The question is at which biaxial strain in the (001) plane the strain normal to the plane of BaAu2PbO4 (C2/m) reaches −1.8 %, within 0.2 %. I answered it with MACE-MPA-0 calculations in MACE. Runs are possible only at -1.5, -0.75, +0.75 and +1.5 %.

At −0.75 %, the first run gives 0.7 %. The value so far is too high. Since a crystal that is stretched in a plane usually gets thinner across it, the next run was +0.75 %, which gave −0.8 %. From a straight line through the last two points, the target falls at about +1.75 %. At +1.5 %, the nearest setting, the result is −1.7 %. This meets the target of −1.8 % within the tolerance, and the search stops after three runs.